### Selecting a crystal from crystals that contain gold by its density

To find the crystal among 12 crystals that contain gold whose density is 4.275 g/cm³, within 0.300 g/cm³, the candidates were calculated one by one with VASP 6.6.1 at the PBEsol level.

Each candidate is listed below together with its mean atomic mass, which was known in advance.

```
candidate,structure,mean atomic mass (u)
Mg5Au,R32,53
AuSn,R-3m,158
KAuH2S2,Pm,50
CoCuAu,P3m1,106
Al2CuAuS4,I-4,55
Zn2AuGe,F-43m,100
Ag2AuSn,P-3m1,133
InAg2Au,P-3m1,132
AlInAu2S4,P222_1,83
In2Ag5Au2Pd,Pm,127
Cu2AgAu,Pmm2,108
LiMg2Au,Heusler,63
```

The choice of candidates was guided by earlier results for crystals that contain gold, which show that those with a higher mean atomic mass mostly have a higher density as well.

I started with In2Ag5Au2Pd, and its density comes out as 12.019 g/cm³.

The result is too high, which points to a lower mean atomic mass. The next candidate is therefore KAuH2S2, with a mean atomic mass of 50 u, and it gives 4.384 g/cm³.

That is within the tolerance, which identifies this crystal as the one being searched for.